# Biaxial strain in the (0001) plane needed for a given density in LaHg2 (P6/mmm)

We look for the biaxial strain in the (0001) plane that brings the density of LaHg2 (P6/mmm) to 11.99 g/cm³, within 0.01 g/cm³, using PBEsol calculations in Quantum ESPRESSO 7.5. The accessible settings are limited to -3, -2, -1 and 0 %.

A first run at 0 % yields 11.84 g/cm³. So far the value is too low, and stretching a crystal usually lowers its density. Hence the next run uses -2 %. Result: 11.95 g/cm³.

Drawing a straight line through the last two results puts the target near -2.7 %. The run at -3 %, the nearest setting, gives 11.99 g/cm³. The result is close enough to 11.99 g/cm³, and the search is complete after three runs.

In order, the runs were as follows.

```
strain (%)  density (g/cm³)
0                     11.84
-2                    11.95
-3                    11.99
```